The goal was to find, among 9 crystals that contain ruthenium, a crystal with a formation energy of −3.1026 eV/atom, give or take 0.1000 eV/atom. Candidates were calculated one by one with LDA in VASP. For each candidate, the mean nearest-neighbour distance was known from previous calculations. These values are collected in the following table.

| candidate | structure | mean nearest-neighbour distance (Å) |
|---|---|---|
| Ru5Si3 | Pbam | 2.4110 |
| Al3Ru2 | I4/mmm | 2.5248 |
| La2AlRuO6 | P4/mmm | 2.0295 |
| TiRuSi2 | P4/mmm | 2.6181 |
| IrRu3 | Pmm2 | 2.6272 |
| RuSe2 | rutile | 2.4097 |
| La2TiRuO6 | P4/mmm | 2.0764 |
| TiIrRu2O8 | Cmm2 | 1.9303 |
| Ir5Ru | C2/m | 2.6825 |

The choice of candidates drew on a pattern seen earlier in crystals that contain ruthenium: where the mean nearest-neighbour distance was larger, the formation energy was mostly higher as well.

Ir5Ru was calculated first. Its formation energy came to −0.0195 eV/atom.

Too high, and the search moved to a smaller mean nearest-neighbour distance, choosing La2AlRuO6 (2.0295 Å), which gave −3.0962 eV/atom.

With that result, the search had found its crystal after two runs.